On the biaxial strain in the (001) plane required for a given density of In3As2N (Imm2)

For In3As2N (Imm2), the biaxial strain in the (001) plane is sought at which the density equals 6.152 g/cm³ within a tolerance of 0.005 g/cm³. The calculations are done with PET-OMAD-S+D3(BJ) in UPET 0.3.1. Only the settings 0, +1, +2 and +3 % are available for the runs.

At +1 %, the first calculation yields 6.186 g/cm³. The result so far is too high, and since stretching a crystal usually lowers its density, the setting +3 % is the appropriate next step. It gives 6.118 g/cm³. Taking the last two runs and assuming a straight line, the target is expected near +2.0 %. The nearest possible setting is +2 %, and it gives 6.152 g/cm³. This lies within the tolerance of the target value, and no further runs are needed.